**Selection of crystals that contain zinc by band gap**

For 11 crystals that contain zinc, the band gap is calculated successively with AM05 in Quantum ESPRESSO until one is found with a value of 0.83 eV, within 0.10 eV. The calculations rest on crystal structures obtained beforehand by relaxation with PBEsol. The table below gives the mean atomic mass, known in advance, for every candidate.

| candidate | mean atomic mass (u) |
|---|---|
| ZnCdSeS (P3m1) | 72.2 |
| MgZnCd2TeS3 (Pm) | 67.3 |
| MnZnCdSe3 (Imm2) | 78.3 |
| Zn5Se2S3 (R3m) | 58.1 |
| MgZnO2 (Pm) | 30.4 |
| MgZnAl4O8 (F-43m) | 23.3 |
| Zn3AlInO6 (R3m) | 39.4 |
| MgZnCdSe3 (P3m1) | 73.2 |
| MgZn2S3 (I-4m2) | 41.9 |
| CsZn4Bi2As (P4/mmm) | 110.9 |
| Zn11Co2 (I-43m) | 64.4 |

Earlier results for crystals that contain zinc show that those with a higher mean atomic mass mostly have a smaller band gap, and this tendency guides the choice of candidates. For Zn11Co2, the first candidate, the band gap is found to be 0.00 eV. The value lies below the target. The next candidate is therefore MgZn2S3, with a lower mean atomic mass of 41.9 u, and its calculation yields 2.46 eV. A straight line through the last two results places the target at a mean atomic mass of about 56.8 u. Among the remaining candidates, Zn5Se2S3 comes nearest, with 58.1 u, and gives 1.44 eV. The search ended without a match. The results obtained and the rule that guided the search indicate that the sought crystal would have a mean atomic mass between 58.1 u and 64.4 u, yet none of the remaining candidates falls within that range. The closest result was that of Zn5Se2S3, at 1.44 eV.